A chosen ionisation energy sought among films with (100) faces

Target: an ionisation energy of 5.482 eV within 0.100 eV, among 12 films with (100) faces. Each candidate is calculated in turn with rSCAN in VASP 6.6.1. Crystal structures relaxed with PBE before these calculations. From previous calculations, the candidates have the following band gaps:

\begin{tabular}{lrrr}
\hline
candidate & crystal structure & film & band gap (eV) \\
\hline
PrClO(100) & P4/nmm & 4.0 Å & 1.07 \\
ZrO2(100) & I4\_1/amd & 10.1 Å & 4.17 \\
Al2InAs2P(100) & Imm2 & 8.2 Å & 1.52 \\
ZrTiO4(100) & – & 8 Å, O at the surface & 3.28 \\
YInN2(100) & P4/nmm & 8.6 Å & 0.15 \\
Na5SrCaP3(100) & I-4m2 & 9.9 Å & 0.23 \\
Ga3In2As5(100) & Imm2 & 8.4 Å & 1.24 \\
MgHg2Te2Se(100) & I-4m2 & 4.6 Å & 1.46 \\
RuTeSe(100) & Pmn2\_1 & 9.9 Å & 0.17 \\
Al3Ga2As5(100) & I-4m2 & 8.1 Å & 1.42 \\
HfTiO4(100) & I-4m2 & 7.8 Å & 3.31 \\
SnSiO4(100) & P2\_1 & 9.3 Å & 2.98 \\
\hline
\end{tabular}

The search is guided by earlier results for films with (100) faces: where the band gap is larger, the ionisation energy is mostly higher as well.

Na5SrCaP3(100) first. Its ionisation energy comes out as 2.467 eV. Since the result falls short, the next pick has a larger band gap: ZrTiO4(100) at 3.28 eV, yielding 7.192 eV. Above the target, so a smaller band gap is tried next. Al2InAs2P(100), at 1.52 eV, gives 5.629 eV. By a straight line through the last two results, the target lies near a band gap of 1.35 eV. Al3Ga2As5(100), at 1.42 eV, comes nearest and gives 5.535 eV. This crystal is the one looked for, and the search ends here.